Out of 10 crystals with the rock-salt structure, one with a Fermi velocity of 7.680 ×10⁵ m/s is sought, within 0.200 ×10⁵ m/s. Each candidate is calculated in turn with LDA in CP2K. The mean atomic mass of every candidate is known beforehand:

```
candidate  mean atomic mass (u)
MnSe                         67
VN                           32
InP                          73
MnO                          35
CuTe                         96
MnS                          43
VC                           31
VB                           31
MnTe                         91
ZrN                          53
```

In crystals with the rock-salt structure, as earlier results show, the Fermi velocity mostly rises with the mean atomic mass: a higher mean atomic mass goes with a higher Fermi velocity. This guides the search.

For a start, VN is taken. Its Fermi velocity is 4.630 ×10⁵ m/s.

Too low. The search moves to a higher mean atomic mass and takes InP (73 u). Its result is 7.792 ×10⁵ m/s.

This is the crystal the search was aiming for.